**Screening crystals of space group Cmmm that contain tungsten for a target Fermi velocity**

Which of 10 crystals of space group Cmmm that contain tungsten has a Fermi velocity of 4.61 ×10⁵ m/s, within 0.10 ×10⁵ m/s? We calculate the Fermi velocity one candidate at a time with PBE in CP2K. For each candidate, the mean nearest-neighbour distance is already known from earlier calculations:

| candidate | mean nearest-neighbour distance (Å) |
|---|---|
| CrW | 2.6027 |
| TiW | 2.7502 |
| TiW3 | 2.7395 |
| ReW | 2.7100 |
| WSi | 2.5523 |
| HfW | 2.8623 |
| WMo | 2.7463 |
| VW3 | 2.6766 |
| MgW | 2.7261 |
| ZrW | 2.8905 |

Since earlier results for crystals of space group Cmmm that contain tungsten mostly pair a larger mean nearest-neighbour distance with a lower Fermi velocity, we choose candidates accordingly.

The first result, for CrW, is 5.20 ×10⁵ m/s. The value is above the target. The next candidate should have a larger mean nearest-neighbour distance. VW3 has 2.6766 Å, and it gives 5.82 ×10⁵ m/s. The result for VW3 breaks the rule of thumb, a reminder that the mean nearest-neighbour distance is not the only factor. The search continues. To bring the value down, the search moves to a larger mean nearest-neighbour distance and takes TiW (2.7502 Å), which gives 4.01 ×10⁵ m/s. The last two results point, on a straight line, to a mean nearest-neighbour distance of about 2.7258 Å. The nearest remaining crystal is MgW, with 2.7261 Å, giving 5.15 ×10⁵ m/s. A straight line through the last two results puts the target at a mean nearest-neighbour distance of about 2.7375 Å. The closest remaining candidate is TiW3 (2.7395 Å), which gives 4.58 ×10⁵ m/s. With this result the crystal meets the target of 4.61 ×10⁵ m/s, and we stop after five runs.